Calculations with LDA in Quantum ESPRESSO, one candidate at a time, are used to find which of 10 crystals of space group R3m that contain oxygen has a minimum direct gap of 1.06 eV, allowing 0.09 eV. The geometry of each crystal came from an earlier relaxation with r2SCAN, a method other than the one used for the values here.

The mean atomic mass of all candidates is already available and is shown below.

```
candidate,mean atomic mass (u)
ScZn3InO6,41.08
HfPbO3,86.74
MgScGaO4,29.00
WSiSn2O8,48.11
SnPbO3,74.78
ScGe3H3O6,27.84
InGe3H3O6,33.21
KNbO3,36.00
NaCNO,16.25
Zn3GaInO6,43.33
```

In earlier calculations on crystals of space group R3m that contain oxygen, a higher mean atomic mass has mostly been accompanied by a smaller minimum direct gap, which gives the search a sensible direction. First in line is ScGe3H3O6, with a calculated minimum direct gap of 2.23 eV. The value lies above the target. A higher mean atomic mass is needed, and Zn3GaInO6, with 43.33 u, gives 0.43 eV. A straight line through the last two results puts the target at a mean atomic mass of about 37.91 u. Of the crystals left, KNbO3 comes closest with 36.00 u, and it gives 3.19 eV. Drawing a straight line through the two latest results suggests a mean atomic mass of roughly 41.66 u. The nearest remaining candidate is ScZn3InO6, at 41.08 u, which yields 1.08 eV. That falls inside the tolerance, so this is the crystal the search set out to find.